For 10 crystals with the wurtzite structure, the lattice parameter a is calculated with AM05 in VASP, candidate by candidate, until one reaches 3.80 Å within 0.06 Å.

For all candidates, the mean atomic mass is known beforehand:

| candidate | mean atomic mass (u) |
|---|---|
| HgTe | 164.1 |
| PbS | 119.6 |
| MgO | 20.2 |
| ZnSe | 72.2 |
| ZnO | 40.7 |
| CuO | 39.8 |
| InP | 72.9 |
| ZnTe | 96.5 |
| ZnS | 48.7 |
| AlN | 20.5 |

Among crystals with the wurtzite structure, a higher mean atomic mass mostly goes with a larger lattice parameter a, according to earlier results. This guides the choice of candidates.

First calculated is PbS. Its lattice parameter a comes out as 4.97 Å.

The result lies above the target. Next is CuO, whose mean atomic mass of 39.8 u is lower, and the calculation gives 3.09 Å.

The last two results define a straight line that meets the target at a mean atomic mass of about 69.9 u. The nearest remaining candidate, ZnSe at 72.2 u, yields 3.99 Å.

The result is too high, so the next candidate has a lower mean atomic mass: ZnS, with 48.7 u. It gives 3.79 Å.

The value meets the target 3.80 Å within the tolerance, so this crystal is the result of the search.